The question addressed was which of 11 crystals of space group C2/m would have a transverse speed of sound of 1.92 km/s with a tolerance of 0.20 km/s. Calculations with PET-MAD-S 1.6+D3(BJ) in UPET were performed on one candidate at a time. Values of the mean nearest-neighbour distance for each candidate were available from earlier calculations and are listed in the following table.

```
candidate     mean nearest-neighbour distance (Å)
Sc5InN6                                    2.2257
Y6ScAlN8                                   2.3436
K4AgAuP2                                   2.8546
ZrHfMo4O16                                 1.7840
Y2Sc5N7                                    2.2306
Sc5AlN6                                    2.1687
Sb2Te2Se                                   2.8890
Sc5GaN6                                    2.1932
Zn2Cd2SiGeS8                               2.3662
Sc4GaN5                                    2.1900
Y2Sc2InN5                                  2.2674
```

Earlier results for crystals of space group C2/m showed that those with a larger mean nearest-neighbour distance mostly had a lower transverse speed of sound, and this guided the choice of candidates. Sc5GaN6 was calculated first, and its transverse speed of sound was found to be 5.62 km/s. Being too high, the result led to the choice of K4AgAuP2, a crystal with a larger mean nearest-neighbour distance of 2.8546 Å, which yielded 1.82 km/s. This crystal satisfied the requirement of 1.92 km/s, and the search closed after two runs.